The goal is a band gap of 4.31 eV, within 0.10 eV, among 10 crystals of space group C2. The candidates are calculated one by one with MS2 in GPAW. The crystal structures used here had been relaxed beforehand with PBE. Each candidate's mean atomic mass is known in advance, as shown in the following table.

| candidate | mean atomic mass (u) |
|---|---|
| Ga2AsP | 61.3 |
| SiCO4 | 17.3 |
| SnSiO4 | 35.1 |
| TiMoBi2O8 | 57.5 |
| Li2TaNbO6 | 38.4 |
| Al2AsP | 40.0 |
| TiGe2O6 | 32.1 |
| Al7As4P3 | 41.5 |
| In2AsP | 83.9 |
| LiAlSiGeO6 | 23.1 |

Among crystals of space group C2, a higher mean atomic mass has mostly gone together with a smaller band gap in earlier results. We use this to choose the next candidate.

The first candidate is SiCO4, and its band gap comes out as 6.69 eV.

Because the result is too high, we choose Al7As4P3 next, whose mean atomic mass of 41.5 u is higher. Its value is 1.87 eV.

Fitting a straight line through the two most recent results gives a mean atomic mass of about 29.2 u, and the nearest remaining candidate, TiGe2O6 at 32.1 u, yields 4.36 eV.

That matches the target of 4.31 eV closely enough, and this crystal is the one the search was after.